Searching crystals of space group P-43m for a target bulk modulus

Out of 12 crystals of space group P-43m, we want one whose bulk modulus comes to 59 GPa, with a tolerance of 3 GPa. The bulk modulus is computed with PET-OMAD-S in UPET, one candidate after another. Earlier calculations give the mean nearest-neighbour distance for each of the candidates, as listed below.

| candidate | mean nearest-neighbour distance (Å) |
|---|---|
| In3BSb4 | 2.515 |
| K7NaS4 | 3.111 |
| Mg3Cu3Bi4 | 2.747 |
| Mg4NiAg3Sb4 | 2.672 |
| Ga4SbAs3 | 2.489 |
| Si4Ge3C | 2.135 |
| Mg4Ag3PdSb4 | 2.738 |
| Be4SeS3 | 2.118 |
| ZnHg3Se4 | 2.530 |
| KNa7Se4 | 2.956 |
| ZnCd3Se4 | 2.524 |
| Si3As4 | 2.398 |

For crystals of space group P-43m, earlier results suggest that the mean nearest-neighbour distance and the bulk modulus move in opposite directions: a larger mean nearest-neighbour distance mostly means a lower bulk modulus. The choice of candidate follows this rule. The search begins with KNa7Se4. Its bulk modulus is 23 GPa. Too low. We pick Ga4SbAs3, whose mean nearest-neighbour distance is smaller at 2.489 Å, and obtain 60 GPa. Ga4SbAs3 meets the target with 60 GPa, after two runs.